For CoCu3 (Pmmm), the biaxial strain in the (001) plane is varied until the Fermi velocity is 2.88 ×10⁵ m/s within 0.01 ×10⁵ m/s. All runs use PBE in SIESTA. Runs are possible only at the following settings: 0, +1, +2 and +3 %.

At 0 % the result is 3.01 ×10⁵ m/s. The result of the first run, made at an end of the range, is too high. Only settings on one side are left, and +2 % comes next, giving 2.88 ×10⁵ m/s. The result is within the tolerance, and the search stops.